Which pressure gives H4C8N (P-1) a band gap of 2.09 eV, within 0.01 eV? Each run is a non-SCC DFTB+LJ calculation in DFTB+. All geometries come from a prior relaxation with HSE06+D3. The available settings are 0, 0.5, 1, 1.5 and 2 GPa, and no runs can be made at other values.

Initial setting 2 GPa gives 2.07 eV.
With the first run at one end of the range and its value too low, there is only one direction left to search. 1 GPa comes next and yields 2.12 eV.
The last two points put the target near 1.60 GPa on a straight line. Run at 1.5 GPa, the nearest available, gives 2.09 eV.
This meets the target within the tolerance, and no further runs are needed.